Among 13 crystals that contain bismuth, the aim is to find one whose formation energy is −1.5289 eV/atom, within 0.0900 eV/atom. Each candidate is calculated in turn with PBE using Quantum ESPRESSO.

The following values of volume per atom come from earlier calculations on the candidates.

| candidate | structure | volume per atom (Å³) |
|---|---|---|
| Ag2BiSb | P-6m2 | 25.34 |
| NiBiO3 | P4mm | 11.79 |
| NiBi4 | P4/nbm | 27.65 |
| Bi2AsPO8 | C2 | 14.95 |
| YBi2 | Cmce | 30.67 |
| CaFeCoBi2 | I-4m2 | 23.01 |
| Pt2Bi | P4/nmm | 20.09 |
| TiCuBi | P6_3/mmc | 18.70 |
| La2RuBiO6 | R3 | 15.24 |
| LiCuBi2O6 | R32 | 13.07 |
| Ca2Bi | I4/mmm | 33.50 |
| TlAuBi2 | P4/mmm | 27.75 |
| AlBiO3 | R3c | 11.46 |

In earlier results for crystals that contain bismuth, volume per atom and formation energy have mostly risen together, a larger volume per atom going with a higher formation energy. This helps decide which candidate to try. First, CaFeCoBi2 is calculated. Its formation energy is 0.0409 eV/atom. Too high, so AlBiO3 is tried next, with a smaller volume per atom of 11.46 Å³. Its result is −2.0464 eV/atom. A straight line through the last two results puts the target at a volume per atom of about 14.32 Å³. Among the crystals left, Bi2AsPO8 comes nearest, at 14.95 Å³, and gives −1.5314 eV/atom. With this result the target is met, and the search among the crystals is complete.